# Adjusting pressure to set the density of As2H2C9S2Cl2 (P-1)

Target: density of As2H2C9S2Cl2 (P-1) equal to 2.59 g/cm³, tolerance 0.01 g/cm³. Variable: pressure. Method: rVV10. Program: VASP 6.6.1. Runs are available only at the following settings: 0, 0.5, 1 and 2 GPa.

Run 1, at 0.5 GPa: 2.52 g/cm³.

Because pressure raises the density, and the value obtained so far is too low, the search moves to 1 GPa. This run gives 2.59 g/cm³.

The tolerance is met. No further runs are made.